### A search among crystals of space group P3m1 for a given maximum zone-centre phonon frequency without LO shift

We ask which of 16 crystals of space group P3m1 has a maximum zone-centre phonon frequency without LO shift of 324.6 cm⁻¹, within 20.0 cm⁻¹, and calculate the maximum zone-centre phonon frequency without LO shift one candidate at a time with LDA in VASP 6.6.1. Each candidate already has a calculated bulk modulus, shown in the table.

```
candidate   bulk modulus (GPa)
YGaN2                   137.37
HfMoCN                  318.86
B3SbAsP                 137.67
MgZnO2                  145.64
Al3SbAsP                 70.35
SnSeS                    38.40
ZnCdO2                  129.84
Ga3SbAsP                 70.28
TiSi3C4                 211.03
ScAlInN3                226.69
Al3NiPd                 149.09
Hg2SeS                   61.34
Al2BiAs                  56.35
CaZrO3                  158.12
Hg3TeS2                  57.17
Hg6TeSe3S2               56.92
```

Earlier work on crystals of space group P3m1 shows the maximum zone-centre phonon frequency without LO shift mostly rising together with the bulk modulus, so candidates with a higher bulk modulus are expected to have a higher maximum zone-centre phonon frequency without LO shift.

For TiSi3C4, the first candidate, we obtain a maximum zone-centre phonon frequency without LO shift of 864.0 cm⁻¹. Since the value lies above the target, we choose a lower bulk modulus and calculate Al2BiAs (56.35 GPa), which gives 350.6 cm⁻¹. Too high. The next candidate, SnSeS, has a lower bulk modulus (38.40 GPa) and yields 312.5 cm⁻¹. That matches the target of 324.6 cm⁻¹, and the search stops after three runs.